Among 11 films with (110) faces, we look for a work function of 4.7 eV, within 0.1 eV, by computing one candidate at a time with LDA in VASP 6.6.1. For each candidate, the mean nearest-neighbour distance is known from earlier calculations, as the following table shows.

```
candidate            crystal structure                    film  mean nearest-neighbour distance (Å)
MgAg(110)                    CsCl type                   4.6 Å                                2.773
HfTi2N2O(110)                     I4mm                   4.3 Å                                2.076
SrCa2Mg3Sc3Cd3(110)                  –  8 Å, Ca at the surface                                2.986
WMo4(110)                         I4/m                   4.9 Å                                2.540
Fe3NiB2(110)                      Fmm2                   7.0 Å                                2.012
CoCuAg(110)                       I4mm                   9.2 Å                                2.436
PtSn4(110)                        Ccce                   8.3 Å                                2.673
LiInO(110)                      P4/mmm                   6.2 Å                                2.077
Fe2CoNiB2(110)                    Fmm2                   3.5 Å                                1.950
Si2Sn(110)                    I4_1/amd                   3.5 Å                                2.419
LuPtBi(110)               half-Heusler                  11.5 Å                                2.767
```

The choice of candidates follows a trend seen in earlier results for films with (110) faces. In these, a larger mean nearest-neighbour distance usually comes with a smaller work function.

We start with LuPtBi(110) and obtain a work function of 4.1 eV. This is too low, so we turn to a crystal with a smaller mean nearest-neighbour distance: Si2Sn(110), with a mean nearest-neighbour distance of 2.419 Å, gives 4.6 eV. This makes it the crystal sought, and the search stops here.